Search over biaxial strain in the (001) plane for a target basal-plane Drude plasma energy of Ti2Pd (I4/mmm)

Which biaxial strain in the (001) plane gives Ti2Pd (I4/mmm) a basal-plane Drude plasma energy of 4.788 eV, within 0.003 eV? Runs with PBEsol in the unnamed code settle it. Runs can be done only at -1.5, -0.75, 0, +0.75 and +1.5 %.

We start at 0 % and obtain 4.756 eV. The value falls short of the target. To find the direction, a second run is made at -1.5 %. It gives 4.692 eV. A straight line through the last two results points to roughly +0.75 %. We take +0.75 %, the nearest setting available, and get 4.780 eV. The value moved toward the target without reaching it. Going further, to +1.5 %, gives 4.788 eV. The result is close enough to 4.788 eV, and the search ends here.

Table of the runs described above, in the order made:

```
strain (%)  basal-plane Drude plasma energy (eV)
0                                          4.756
-1.5                                       4.692
0.75                                       4.780
1.5                                        4.788
```